We have 9 crystals of space group P2/m and want one whose density of states near the Fermi level is 0.599 states/eV per atom, give or take 0.010 states/eV per atom. We calculate the density of states near the Fermi level for one candidate after another with PBE in GPAW. The geometry comes from another method: we relax each crystal structure with PBE+D3(BJ) before computing anything else. We already know the mean atomic mass of every candidate, so we list it here:

| candidate | mean atomic mass (u) |
|---|---|
| NbBiP2I2 | 102.94 |
| WMoS4 | 68.01 |
| TaSnSe4 | 102.59 |
| TaPtSe4 | 115.32 |
| NbInP2I2 | 87.25 |
| TaPtS4 | 84.05 |
| TaPtTe4 | 147.74 |
| ZrSnSe4 | 87.64 |
| TiSnSe4 | 80.41 |

Among crystals of space group P2/m, a higher mean atomic mass mostly goes with a higher density of states near the Fermi level, judging by earlier results. That guides our choice here.

First up is TiSnSe4. It comes out at 0.292 states/eV per atom.

That lands too low. We choose TaPtTe4, which has a higher mean atomic mass of 147.74 u, and get 0.604 states/eV per atom.

This crystal meets 0.599 states/eV per atom, and we need to look no further.